I want to find the biaxial strain in the (100) plane at which ZrHf6TaN8 (Fmm2) has a density of 13.11 g/cm³, within 0.04 g/cm³. For this, I run PBEsol calculations in VASP 6.6.1. The set of settings I can compute is fixed to 0, +1, +2 and +3 %, and no other setting can be checked.

I begin with a run at +3 % and obtain 12.83 g/cm³. The result so far is too low. Since stretching a crystal usually lowers its density, I move to +2 %, which gives 13.03 g/cm³.

The direction was right, but the step too short. At 0 %, further on, the result is 13.41 g/cm³. Between 0 % and +2 % the target is crossed, so I choose +1 % next. The result is 13.22 g/cm³. No available setting meets the tolerance. The target of 13.11 g/cm³ lies between the results for +1 % and +2 %, which are neighbouring settings, but neither result is close enough. The closer of the two is +2 %, at 13.03 g/cm³. A straight line between the two results reaches 13.11 g/cm³ at about +1.6 %.

All runs described so far are summarized below in the order in which I carried them out.

```
strain (%),density (g/cm³)
3,12.83
2,13.03
0,13.41
1,13.22
```